A search for a given density of states near the Fermi level among crystals of space group I4mm

Using CP2K 2026.2 with rev-vdW-DF2, candidates from 8 crystals of space group I4mm are calculated one by one until the density of states near the Fermi level matches 0.24 states/eV per atom within 0.01 states/eV per atom. Before these calculations, the structures had been relaxed with another method, r2SCAN. The following table gives the mean atomic mass, which is known in advance for all candidates:

```
candidate  mean atomic mass (u)
BaIn2AuGe                   127
ZrTi3NbN5                    40
BaAuSi2Ge                    93
Ti3NbMoN5                    40
HfTiNbC3                     59
HfTi3NbN5                    49
HfTiVN3                      53
BaAl2AuGe                    92
```

In earlier results for crystals of space group I4mm, crystals with a higher mean atomic mass mostly show a lower density of states near the Fermi level. That is the rule used here to select candidates. We start with HfTi3NbN5. Its density of states near the Fermi level comes out as 0.37 states/eV per atom. The result is too high, so the search moves to a higher mean atomic mass. For BaAl2AuGe, with 92 u, the value is 0.28 states/eV per atom. Too high. A higher mean atomic mass is needed, so BaAuSi2Ge (93 u) is next, giving 0.24 states/eV per atom. Since the result lies within the tolerance, the search is over and this crystal is the one sought.